For Mg3Sb2 (P-3m1), the strain along [11-20] under uniaxial stress was varied to bring the volume per atom to 25.77 Å³, within 0.01 Å³. Each run was a PBEsol calculation in VASP. For this question, the available settings were -1.5, -1, -0.5 and 0 %, and each run used one of these values.

The first setting tried was 0 %, and the result was 25.81 Å³.

At this point the value was too high. From physics, stretching a crystal usually gives it more volume. Following this, −1 % was run next and gave 25.72 Å³.

From a straight line through the two most recent runs, the target lay at about −0.44 %. The next run was made at −0.5 %, the nearest available setting, and gave 25.77 Å³.

This was within the tolerance of the target, so the search ended.